The task is to find the biaxial strain in the (100) plane at which LiNiP2O7 (C2) has a maximum atomic spin moment of 1.071 μB, to within 0.007 μB. Each run uses r2SCAN in VASP. Runs can only be done at -1.6, -0.8, 0, +0.8 and +1.6 %. Nothing in between is available.

Starting at 0 %, the calculation returns 1.028 μB.

With the value too low and no trend from one run, the next calculation at −1.6 % gives 0.983 μB.

A straight line through the last two runs reaches the target at about +1.53 %. The nearest available setting is +1.6 %, which gives 1.093 μB.

The linear estimate from the last two runs puts the target near +0.96 %. We run at +0.8 %, the closest setting, and obtain 1.057 μB.

Settings +0.8 % and +1.6 % are neighbours, and their results enclose 1.071 μB. Both miss the tolerance. The best available choice is +0.8 %, giving 1.057 μB, while a straight line between the two results crosses the target at about +1.11 %.